The question is which of 14 bromine-doped crystals has a substitution energy of 1.10 eV, within 0.07 eV. The substitution energy is calculated with r2SCAN+D3(BJ) in VASP, one candidate at a time. Earlier calculations give the distance to the site's neighbours of each candidate, as listed in the table below.

```
candidate,crystal structure,defect,mean distance to neighbours (Å)
HfSeS,P3m1,"Br-doped, cell of 27 atoms",2.80
VMoTe3Se,P3m1,"Br-doped, cell of 24 atoms",2.61
HfSiTe,P4/nmm,"Br-doped, cell of 24 atoms",2.87
NbSe2,P-6m2,"Br-doped, cell of 36 atoms",2.68
Ga3InS4,P3m1,"Br-doped, cell of 32 atoms",2.79
Bi2Sb4Te9,Cm,"Br-doped, cell of 30 atoms",3.26
WSnSeS3,P3m1,"Br-doped, cell of 24 atoms",2.64
TaWS4,P-3m1,"Br-doped, cell of 36 atoms",2.65
HfPtSe2S2,Pm,"Br-doped, cell of 24 atoms",2.85
NbW3Se6S2,P3m1,"Br-doped, cell of 36 atoms",2.63
GeS2,P4_2/nmc,"Br-doped, cell of 24 atoms",2.56
GaInSe2,P3m1,"Br-doped, cell of 32 atoms",2.83
Sb2Te2Se,P-1,"Br-doped, cell of 30 atoms",3.18
TaS2,CdI2 type,"Br-doped, cell of 27 atoms",2.75
```

In bromine-doped crystals, as earlier results show, the substitution energy mostly falls as the distance to the site's neighbours rises, being lower where the distance to the site's neighbours is larger, and the choice follows this.

The calculation for Br-doped Ga3InS4, taken first, yields 0.99 eV.

The result is too low, which points to a smaller distance to the site's neighbours. The next candidate is therefore Br-doped TaS2, with a distance to the site's neighbours of 2.75 Å, and it gives -0.31 eV.

Contrary to the rule of thumb, Br-doped TaS2 lies further from the target, which shows that the distance to the site's neighbours does not decide alone. The search continues. Since the result is too low, Br-doped GeS2 is taken next, with its smaller distance to the site's neighbours of 2.56 Å. It gives 1.11 eV.

This crystal is therefore the one sought, found after three runs.